The goal is a lattice parameter a of 5.35 Å for Zn2SiGeN4 (P2_1), within 0.01 Å. We vary the share of Zn replaced by Mg and calculate with LDA in CP2K. Calculations are available only at 0, 25, 75 and 100 %.

At 75 %, the result is 5.32 Å. This falls short of the target. A single run gives no direction. At 25 %, the result is 5.30 Å.

This step went in the wrong direction. At 100 %, on the other side, the result is 5.35 Å. The result lies within the tolerance. The search ends after three runs.